## Which share of Nb replaced by Ta gives the target formation energy for Nb2N (P-31m)

Using VASP with PBEsol, I looked for the share of Nb replaced by Ta at which the formation energy of Nb2N (P-31m) came to -1.065 eV/atom, allowing a deviation of 0.002 eV/atom. The calculations could only be run at 0, 33.3, 50, 83.3 and 100 %.

The first run, at 83.3 %, gave -1.075 eV/atom.

The value was below the target, but a single run gave no direction, so I tried 50 % as well. That gave -1.090 eV/atom.

The step had been in the wrong direction, so I turned around and ran 100 % on the other side. That gave -1.065 eV/atom.

The result was within the tolerance, which ended the search after three runs.